**Crystals with the half-Heusler structure that contain germanium: identification of a crystal with a specified elastic constant C12**

Target: an elastic constant C12 of 20.34 GPa within 3.00 GPa, among 8 crystals with the half-Heusler structure that contain germanium. Each candidate was calculated individually with r2SCAN using GPAW.

Earlier calculations give the following values of the volume per atom for the candidates.

| candidate | volume per atom (Å³) |
|---|---|
| LiAlGe | 17.884 |
| NaAlGe | 21.062 |
| LiInGe | 20.982 |
| LiGaGe | 17.683 |
| AlAgGe | 19.421 |
| TiNiGe | 14.785 |
| HfNiGe | 16.434 |
| CaMgGe | 25.842 |

Earlier results for crystals with the half-Heusler structure that contain germanium show that those with a larger volume per atom mostly have a lower elastic constant C12. This trend guided the choice of candidates.

The calculation for LiAlGe, taken first, yields 27.34 GPa. The value lies above the target. AlAgGe, whose volume per atom is larger at 19.421 Å³, was calculated next and gives 71.19 GPa. Against the rule of thumb, AlAgGe lies further from the target. Other factors than the volume per atom evidently matter. The search continues. To lower the result, a candidate with a larger volume per atom was selected: CaMgGe, with 25.842 Å³. It gives 16.08 GPa. To raise the result, a candidate with a smaller volume per atom was selected: NaAlGe, with 21.062 Å³. It gives 19.09 GPa. The result matches the target of 20.34 GPa within the tolerance, so this is the crystal sought.